The biaxial strain in the (10-10) plane at which Co3PdSi4 (R3) reaches a target volume per atom

We ask at which biaxial strain in the (10-10) plane the volume per atom of Co3PdSi4 (R3) reaches 11.23 Å³ within 0.03 Å³, and answer this with WC calculations in SIESTA 5.4.2. We compute this quantity only at -2, -1, 0, +1 and +2 %.

The first run, at 0 %, gives 11.46 Å³. So far the value is too high. The known trend that stretching a crystal usually gives it more volume points toward -1 %, and the run there produces 11.34 Å³. A straight line through the last two runs reaches the target at about -1.9 %. The nearest available setting, -2 %, gives 11.22 Å³. With this value inside the tolerance around the target of 11.23 Å³, the search concludes.